The task is to find, among 12 crystals of space group P3m1, one with a mean nearest-neighbour distance of 2.3031 Å, within 0.0300 Å. Candidates are calculated one by one with RPBE in SIESTA. Already known for all candidates is the mean atomic mass, listed here:

\begin{tabular}{lr}
\hline
candidate & mean atomic mass (u) \\
\hline
Al3PN2 & 23 \\
Al5NiCuPt2 & 72 \\
ZnGeN2 & 42 \\
HfTiMoN3 & 61 \\
CdPbTeSe & 132 \\
Al2PN & 25 \\
Al2GaSb3 & 81 \\
Cd3HgSe2S2 & 95 \\
InNiCu & 79 \\
Ga3AlN4 & 37 \\
Si2C & 23 \\
CdHgSeS & 106 \\
\hline
\end{tabular}

Among crystals of space group P3m1, those with a higher mean atomic mass mostly have a larger mean nearest-neighbour distance. We use this trend to choose the next candidate.

Al2PN is calculated first and gives 2.0515 Å. The result is below the target, so we pick a crystal with a higher mean atomic mass. This is HfTiMoN3, with 61 u. It yields 2.1882 Å. A straight line through the last two results puts the target at a mean atomic mass of about 91 u. Of the remaining candidates, Cd3HgSe2S2 comes nearest, at 95 u. It gives 2.6301 Å. A straight line through the two latest results hits the target at a mean atomic mass of roughly 70 u. The best match left is Al5NiCuPt2 with 72 u. Its value is 2.5086 Å. The search ends without a match. The results so far and the search rule place the wanted mean atomic mass between 61 u and 72 u. None of the untried candidates falls in that range. The closest result was 2.1882 Å, for HfTiMoN3.